The workflow calculates the surface energy of 12 films with (110) faces that contain palladium, one at a time. It stops when a result lies within 0.03 J/m² of 1.40 J/m². The calculations use PBE in the unnamed plane-wave code. The following table lists the mean nearest-neighbour distance of each candidate. These values come from earlier calculations.

| candidate | crystal structure | film | mean nearest-neighbour distance (Å) |
|---|---|---|---|
| FePd3(110) | Pmmm | 8.9 Å | 2.650 |
| Pd4Pt2Si2Ge(110) | Amm2 | 5.2 Å | 2.386 |
| Zn2AuPd(110) | Heusler | 6.6 Å | 2.666 |
| Ti3Pd5(110) | P4/mmm | 9.3 Å | 2.613 |
| FeCoPd2(110) | Pmmm | 8.8 Å | 2.542 |
| HfPdBi(110) | I4mm | 11.9 Å | 2.822 |
| Ti3CoPd2Ge3(110) | Amm2 | 7.1 Å | 2.430 |
| Fe2CoPd(110) | P4/mmm | 7.8 Å | 2.460 |
| Zn2NiPd(110) | Pmmm | 4.3 Å | 2.496 |
| Ni2PdPt(110) | Pmmm | 4.3 Å | 2.567 |
| Fe2PdPt(110) | Pmmm | 4.4 Å | 2.539 |
| MnCo2Pd(110) | P4mm | 7.8 Å | 2.451 |

Earlier results cover films with (110) faces that contain palladium. They show that a larger mean nearest-neighbour distance mostly comes with a lower surface energy. The workflow uses this to pick candidates. Candidate one is Fe2PdPt(110). It yields 1.64 J/m². The target is lower than this result. The next choice is Ti3Pd5(110), whose mean nearest-neighbour distance is larger, at 2.613 Å. It gives 1.49 J/m². The last two results define a straight line in mean nearest-neighbour distance. This line meets the target near 2.657 Å. FePd3(110) is nearest to that, at 2.650 Å, and gives 1.40 J/m². The target of 1.40 J/m² is met by this crystal. The search stops after three runs.